Sought here is the thickness of a film with (10-10) faces that gives AlN (wurtzite) a mean nearest-neighbour distance of 1.8582 Å within 0.0020 Å. The values come from PBE in Quantum ESPRESSO 7.5. Sampling is restricted to 8.1, 10.8, 13.5 and 16.3 Å, with nothing in between.

First run: 10.8 Å, giving 1.8482 Å.

One point cannot show which way raises the value, so a second run is made at 13.5 Å: 1.8588 Å. This falls within the tolerance, so the search for 1.8582 Å ends with two runs.